Screening crystals that contain strontium for a target formation energy

Which of 12 crystals that contain strontium has a formation energy of -0.472 eV/atom, within 0.100 eV/atom? To find out, we calculate the formation energy of one candidate after another with PBEsol in GPAW 26.7.0.

For each candidate, the mean nearest-neighbour distance is already known from previous calculations. The values are:

```
candidate                  mean nearest-neighbour distance (Å)
Sr2Zr2Te3Se3 (Amm2)                                       2.85
Sr3ZnHF7 (Amm2)                                           2.28
SrMnAuAs2 (I-4m2)                                         2.73
Ba3Sr (Fm-3m)                                             4.19
BaSrTiNbO6 (F-43m)                                        2.16
Sr2TaSnO6 (P4/mmm)                                        2.18
BaSrTi2O6 (P4mm)                                          2.09
SrTl (CsCl type)                                          3.48
SrMoO3 (cubic perovskite)                                 2.14
SrLi2Ta2Se7 (I4/mmm)                                      2.60
SrSnO3 (Imma)                                             2.14
Sr2FeBiO6 (Fm-3m)                                         2.11
```

Earlier results for crystals that contain strontium show that those with a larger mean nearest-neighbour distance mostly have a higher formation energy. This guides the choice of the next candidate.

The search begins with Sr2TaSnO6. Its calculated formation energy is -2.597 eV/atom.

The result lies below the target. We therefore move to a larger mean nearest-neighbour distance and calculate SrTl (3.48 Å), which yields -0.476 eV/atom.

This is the crystal that was looked for, so the search ends here.